Here we look for a crystal with an electron affinity of 2.59 eV, within 0.20 eV, among 15 sheets that contain oxygen. One candidate at a time is calculated with optB88-vdW using CP2K 2026.2. Before we start, let's look at the band gap of each candidate, as found in earlier calculations.

| candidate | form | band gap (eV) |
|---|---|---|
| HfO2 | single layer | 5.1 |
| WMoBr4O4 | single layer | 0.7 |
| Bi4BrCl3O4 | single layer | 2.5 |
| Ti2CO2 | 2 layers | 1.1 |
| ZrO2 | single layer | 4.4 |
| HfSnO3 | single layer | 3.7 |
| Nb2O5 | 2 layers | 2.6 |
| HfGeO3 | single layer | 3.3 |
| CdH2O2 | 4 layers | 1.8 |
| PbO2 | single layer | 1.1 |
| PtO2 | single layer | 1.7 |
| LiH2NO3 | 2 layers | 2.6 |
| WMoO4 | single layer | 1.1 |
| MoO2 | single layer | 0.9 |
| SnO2 | single layer | 2.3 |

For sheets that contain oxygen, earlier results show a common pattern: when the band gap is larger, the electron affinity is mostly smaller. Let's use that to pick candidates.

To start, we calculate WMoO4 and obtain 5.78 eV. The value lies above the target. A crystal with a larger band gap is therefore next: HfGeO3, whose band gap is 3.3 eV. It gives 2.57 eV. This crystal matches the target, which ends the search after two runs.